Search log for BaCaF4 (R-3m): which biaxial strain in the (0001) plane gives a volume per atom of 16.80 Å³, with a tolerance of 0.03 Å³? Each point is a PET-MAD-S 1.6 calculation in UPET. Of all possible settings, only -1, 0, +1 and +2 % can be used in a run.

First run at 0 %: 16.63 Å³.

With the value too low and the fact that stretching a crystal usually gives it more volume, +1 % is the next setting to run. It yields 16.82 Å³.

That is within tolerance, so the search stops here.